For Nb (bcc), the question is at which pressure the volume per atom reaches 17.168 Å³, within 0.030 Å³. Calculations with PBEsol in Quantum ESPRESSO 7.5 answer it one run at a time. Only the following settings can be computed: 0, 2, 4, 6 and 8 GPa.

We begin at 0 GPa, which gives 17.516 Å³.

It is known that pressure lowers the volume per atom. Because the result obtained so far is too high, the next run uses 4 GPa, and it yields 17.157 Å³. The value now falls within the accepted range around the target, so the search is complete after two runs.